# Tuning the minimum direct gap of SrS (rock salt) by pressure

At what pressure does the minimum direct gap of SrS (rock salt) reach 4.467 eV, within 0.009 eV? To be settled by G0W0@PBE calculations in ABINIT 10.8.3. These calculations use geometries relaxed earlier with PBEsol. We are restricted to 0, 1, 2, 3 and 4 GPa. Any other setting cannot be run.

Starting at 0 GPa gives 4.561 eV.

An end setting was used first and its value is too high. Only one side is left to search, and 2 GPa comes next, with 4.472 eV.

Inside the tolerance, so search finished. Total: two runs.